The question was which of 10 crystals of space group Amm2 that contain oxygen has a minimum direct gap of 1.30 eV, within 0.09 eV. The minimum direct gap was calculated with PW91 in VASP 6.6.1, for one candidate at a time. The crystal structures had been relaxed with PBEsol before these calculations were made. The mean atomic mass is already known for every candidate and is listed below:

| candidate | mean atomic mass (u) |
|---|---|
| Hf3SnO8 | 65.18 |
| BaSrTi2O6 | 41.67 |
| Sr2ZrTiO6 | 41.03 |
| SrHf2PbO6 | 74.78 |
| Sr2ZrPbO6 | 56.97 |
| K2TiWO6 | 40.59 |
| ZrHf3O8 | 62.89 |
| BaSrHf2O6 | 67.79 |
| K2TiMoO6 | 31.80 |
| Hf3TiO8 | 59.28 |

The candidates were chosen with the help of earlier results for crystals of space group Amm2 that contain oxygen, in which a higher mean atomic mass mostly goes together with a larger minimum direct gap.

1. A value of 3.16 eV was obtained for Sr2ZrTiO6, the first candidate.
2. The result exceeded the target, and K2TiMoO6, whose mean atomic mass was 31.80 u, was chosen for its lower mean atomic mass. It gave 1.33 eV.

With this value the target of 1.30 eV is reached within the tolerance, and this crystal was taken as the answer after two runs.